## Target volume per atom in crystals that contain hafnium: candidate search

Which of 10 crystals that contain hafnium has a volume per atom of 20.4 Å³, within 0.4 Å³? The volume per atom is calculated with PBE in VASP for one candidate at a time. The mean atomic mass of each candidate is already known:

```
candidate   structure  mean atomic mass (u)
HfV2Sn3          Cmcm                   106
HfCrN            Cmmm                    81
HfTiCN         P4/mmm                    63
ZrHfIrP            Pm                   123
ZrHfS3O          Amm2                    64
HfTiNi2O6          R3                    44
ZrHfSe4            Pc                    98
HfTiNb2Ge8       C222                    83
Hf5Mn2Bi       I4/mcm                   151
Mg4HfN4         P-43m                    37
```

The choice relies on earlier results for crystals that contain hafnium: where the mean atomic mass is higher, the volume per atom is mostly larger. The first candidate is HfTiNb2Ge8, with a volume per atom of 16.7 Å³. That is too low. Next comes a crystal with a higher mean atomic mass: ZrHfIrP, at 123 u. It gives 18.0 Å³. The value is too low. Hf5Mn2Bi, with a higher mean atomic mass of 151 u, comes next and gives 20.4 Å³. This crystal is the one sought. Search complete.